## Searching crystals with the rutile structure for one with the wanted density

Among 14 crystals with the rutile structure, the aim was to find one whose density is 5.453 g/cm³, give or take 0.300 g/cm³. Each candidate was calculated in turn with CHGNet 0.3.0, using the chgnet package.

For guidance, the table below gives the known mean atomic mass of each candidate.

| candidate | mean atomic mass (u) |
|---|---|
| TiSe2 | 68.60 |
| TiS2 | 37.33 |
| GeO2 | 34.88 |
| VF2 | 29.65 |
| RuO2 | 44.36 |
| RuS2 | 55.06 |
| SiO2 | 20.03 |
| Hf2N | 123.66 |
| Ti2N | 36.58 |
| IrO2 | 74.74 |
| SnO2 | 50.24 |
| Zr2N | 65.48 |
| MgF2 | 20.77 |
| PbO2 | 79.73 |

Among crystals with the rutile structure, a higher mean atomic mass usually goes with a higher density, at least in earlier results. That steered which candidates I picked.

The first candidate was Ti2N, with a density of 4.927 g/cm³. Being below the target, this pointed towards a higher mean atomic mass, so I took TiS2 next, with a mean atomic mass of 37.33 u, and got 3.187 g/cm³. TiS2 went the wrong way, contrary to the rule of thumb, which shows that the mean atomic mass is not the whole story. Since the result is below the target, I picked RuS2, whose mean atomic mass is higher, at 55.06 u. It came out at 5.247 g/cm³. So this is the crystal in question, and the search ended after three runs.